Search for a target maximum atomic spin moment among crystals of space group Pm-3m

Among 10 crystals of space group Pm-3m, a crystal is sought whose maximum atomic spin moment equals 1.75 μB, within 0.10 μB. Each candidate is calculated in turn with PBEsol in the unnamed plane-wave code.

Values of the volume per atom, taken from earlier calculations, are shown for every candidate in the table.

| candidate | volume per atom (Å³) |
|---|---|
| Ca3VO4 | 12.39 |
| NdB6 | 9.93 |
| Ca3VS4 | 20.43 |
| Ho3YN4 | 13.99 |
| Hf3VN4 | 10.90 |
| CeB6 | 9.78 |
| ZnNi3O4 | 8.94 |
| Mn3GaN | 10.31 |
| Fe8Co3Ni | 13.02 |
| DyRh3C | 13.98 |

Previous results show a trend within crystals of space group Pm-3m: a larger volume per atom mostly goes with a larger maximum atomic spin moment. The search uses this to choose.

1. Calculation begins with Mn3GaN, which gives 0.84 μB.
2. Since the result falls short of the target, the next candidate is Ca3VO4, with a larger volume per atom of 12.39 Å³. Its result is 2.17 μB.
3. The last two results, on a straight line, point to a volume per atom near 11.73 Å³. Among the candidates not yet calculated, Hf3VN4 (10.90 Å³) lies nearest and gives 1.32 μB.

The search ended without a match. Based on the results gathered and the rule that guided the search, the wanted crystal was expected to have a volume per atom between 10.90 Å³ and 12.39 Å³, yet none of the untried candidates fell within that range. The closest result was that of Ca3VO4, at 2.17 μB.